Biaxial strain in the (001) plane as a control on the in-plane stress of ZrSi2 (Cmcm)

My aim in this section is to find the biaxial strain in the (001) plane at which ZrSi2 (Cmcm) attains an in-plane stress of -2.069 GPa, to within 0.200 GPa. The calculations were done with SevenNet-l3i5, using SevenNet. Calculations are available only at the following settings: -1, -0.5, +0.5 and +1 %.

The run at +1 %, with which I began, gives 1.939 GPa. It is known that more stretching needs more tensile stress. With the current value too high, this points me towards +0.5 %, where the result is 0.990 GPa. A linear estimate from the last two results places the target near -1.11 %. I therefore ran at -1 %, the closest setting available, which gives -2.107 GPa. I thus arrive at -1 %, where the value of -2.107 GPa satisfies the target of -2.069 GPa.